# Adjusting the thickness of a film with (11-20) faces to set the surface energy of Al2CO (R3m)

To determine at which thickness of a film with (11-20) faces the surface energy of Al2CO (R3m) comes to 1.520 J/m² (within 0.008 J/m²), we performed a series of PBE calculations with CP2K 2026.2. Runs can be carried out only at 4.8, 6.5, 8.1 and 9.7 Å, with no intermediate settings.

A first calculation at 8.1 Å gives a value of 1.375 J/m². With the value below the target and only one point available, we added a run at 6.5 Å, which yields 1.379 J/m².

Moving in the same direction to 4.8 Å, since the last step had not gone far enough, we find 1.521 J/m². This value is within the tolerance, so the search ends after three runs.

All runs described above are summarised below, listed in the sequence in which they were performed.

| thickness (Å) | surface energy (J/m²) |
|---|---|
| 8.1 | 1.375 |
| 6.5 | 1.379 |
| 4.8 | 1.521 |